### Dependence of the volume per atom of LiMn2S4 (spinel) on strain along [110] under uniaxial stress

This search addresses the strain along [110] under uniaxial stress at which LiMn2S4 (spinel) attains a volume per atom of 17.00 Å³ (tolerance 0.01 Å³), using SevenNet at the SevenNet-0 level. The search was confined to the discrete settings -2.25, -1.5, -0.75 and 0 %.

An initial run at 0 % yields 17.07 Å³. Because stretching a crystal usually gives it more volume and the current value was too high, -1.5 % was chosen for the next run, giving 17.00 Å³. The tolerance is therefore satisfied, and the search was completed after two runs.